Screening crystals that contain nitrogen for a chosen value of minimum direct gap

The question is which of 10 crystals that contain nitrogen reaches a minimum direct gap of 1.304 eV within 0.100 eV. Each candidate gets its own HSE06@PBE calculation in GPAW. I used structures relaxed with PBE as input for these calculations. The candidates and their mean atomic masses, which are already known:

| candidate | mean atomic mass (u) |
|---|---|
| La4Te3N2 (Pnnm) | 107.38 |
| Hf3Ge3N8 (Imm2) | 61.82 |
| Al5Ga2BN8 (P3m1) | 24.83 |
| InAlN2 (Pna2_1) | 42.45 |
| Al4N3F3 (C2) | 20.69 |
| Al3Ga2InN6 (P3m1) | 34.94 |
| AlB5N6 (R3) | 13.76 |
| AlGaIn2N4 (Fmm2) | 47.80 |
| YBe2N2Cl (P-6m2) | 28.40 |
| Y2In3BN6 (Cm) | 51.43 |

Among crystals that contain nitrogen, a higher mean atomic mass has mostly gone with a smaller minimum direct gap in earlier results, so I let that guide which candidate to try. Starting with YBe2N2Cl, I obtain a minimum direct gap of 2.953 eV. Too high, so I move to a higher mean atomic mass and pick Y2In3BN6 (51.43 u). The result is 1.285 eV. This crystal meets the target within the tolerance, and I stopped after two runs.